Density of TiTaAl8Co2 (Imm2) as a function of biaxial strain in the (001) plane

Target: a density of 5.130 g/cm³ for TiTaAl8Co2 (Imm2), within 0.010 g/cm³. Variable: biaxial strain in the (001) plane. Method: PET-OMat-S in UPET. The set of possible settings is fixed. It consists of 0, +1, +2 and +3 %.

First run: 0 %, giving 5.330 g/cm³.

Because stretching a crystal usually lowers its density and the current value is too high, the next setting to try is +2 %. This yields 5.202 g/cm³.

From the last two runs, a straight line puts the target at about +3.1 %. At +3 % the value is 5.135 g/cm³.

The result is close enough to the target 5.130 g/cm³. No further run is needed.